The task is to find the pressure that puts the density of YNbO4 (P2_1) at 5.56 g/cm³, with a tolerance of 0.01 g/cm³. We calculate with SevenNet-0, using SevenNet. The available settings are 0, 1.5, 3 and 6 GPa. There are no runs at any other setting.

First run, at 0 GPa: 5.44 g/cm³. We know that pressure raises the density. With the current value too low, that points to 1.5 GPa, and the run there gives 5.50 g/cm³. On a straight line through the last two results, the target sits at about 3.0 GPa. At 3 GPa, the nearest setting, we get 5.56 g/cm³. Inside the tolerance. The search finishes after three runs.